# Searching crystals that contain aluminium for a target minimum direct gap

We have 8 crystals that contain aluminium and want one whose minimum direct gap is 0.690 eV, give or take 0.100 eV. We calculate the minimum direct gap for one candidate after another with optB88-vdW in VASP. We take the crystal structures as relaxed beforehand with PBEsol, and compute everything here on top of them.

The table gives the mean atomic mass of each candidate, which we know from the start:

| candidate | structure | mean atomic mass (u) |
|---|---|---|
| Al2CO | P-6m2 | 20.5 |
| AlGaO3 | C2/m | 28.9 |
| SrHfAl2O6 | P4/mmm | 41.6 |
| AlGa2InO6 | R3 | 37.7 |
| Al5In3Sb8 | Cm | 90.8 |
| Al5In3P8 | Cm | 45.4 |
| ScAlO3 | Pnma | 24.0 |
| Al2In3SbAs4 | Cm | 82.0 |

Earlier results for crystals that contain aluminium show that those with a higher mean atomic mass mostly have a smaller minimum direct gap. We use that to pick which candidate to try.

We begin with AlGaO3 and get 3.680 eV. Since we're above the target, we try Al5In3Sb8, with its higher mean atomic mass of 90.8 u. It gives 0.660 eV. Here we find it: this is the crystal we are after.